# Biaxial strain in its plane needed for GeP (single layer) to reach a target electron affinity

The task was to find the biaxial strain in its plane at which the electron affinity of GeP (single layer) reached 3.96 eV, within 0.02 eV. This was determined with PBEsol calculations in GPAW 26.7.0. The calculations could be set up at -2.4, -1.2, 0, +1.2 and +2.4 % and at no other settings.

The search started at 0 %, which gave 4.04 eV. The result exceeded the target, and a single run did not show which way to go. A second run at -2.4 % gave 3.89 eV. The last two runs, joined by a straight line, indicated about -1.3 %. At -1.2 %, the closest available, the result was 3.95 eV. The result met the target of 3.96 eV within the tolerance, so no further runs were made.